Search over share of P replaced by As for a wanted volume per atom of InP (zinc blende)

Runs with GFN1-xTB in tblite were made to find the share of P replaced by As at which InP (zinc blende) had a volume per atom of 26.905 Å³, within 0.070 Å³. Calculations could be carried out only at 0, 25, 50, 75 and 100 %.

A first calculation was made at 0 %. The result was 26.664 Å³. A value that was too low came from the first run, which had used the setting at the end of the range. The search therefore continued with 25 % on the only side left, and this run gave 26.916 Å³. This value was accepted as within the tolerance, which ended the search.